Task: which of 11 crystals of space group P6/mmm has a maximum zone-centre phonon frequency without LO shift of 298 cm⁻¹, within 30 cm⁻¹? We calculate the maximum zone-centre phonon frequency without LO shift with PBEsol in the unnamed code, one candidate at a time. The table below shows the bulk modulus for each candidate. These values come from earlier calculations.

```
candidate,bulk modulus (GPa)
ThZn2,85
In2Ni3Ag,119
VB2,300
LaAg3B2,129
YIr5,260
ThCo2H2,161
CaPd5,138
TaB2,319
ThNi2H2,149
Ni3CuSn2,133
NbB2,302
```

Earlier results for crystals of space group P6/mmm show a pattern. Those with a higher bulk modulus mostly have a higher maximum zone-centre phonon frequency without LO shift. This guides our choice.

We start with ThNi2H2. Its maximum zone-centre phonon frequency without LO shift comes out as 1071 cm⁻¹.

Too high. We move to a lower bulk modulus and choose ThZn2, whose bulk modulus is 85 GPa. The result is 195 cm⁻¹.

We draw a straight line through the last two results. It points to a bulk modulus of about 93 GPa. The closest remaining crystal is In2Ni3Ag (119 GPa). Its result is 250 cm⁻¹.

A straight line through the last two results puts the target at a bulk modulus of about 149 GPa. Of the crystals left, CaPd5 comes nearest, with 138 GPa. It gives 282 cm⁻¹.

The search ends here, after four runs. This is the crystal we looked for.